This section locates, by PET-MAD-S 1.6 calculations in UPET 0.3.1, the strain along [111] under uniaxial stress for which the transverse strain of Ba2ZrPbO6 (Fm-3m) equals -0.28 % within 0.03 %. Calculations are available only at -1, -0.5, +0.5 and +1 %.

At -1 %, the first calculation yields 0.27 %. The value so far is too high. Since a crystal that is stretched in one direction usually shrinks across it, the next run used -0.5 %, which gave 0.13 %.

The linear estimate from the last two runs places the target near +0.96 %. We run at +1 %, the closest available setting, and obtain -0.26 %. The result meets the target of -0.28 % within the tolerance, ending the search after three runs.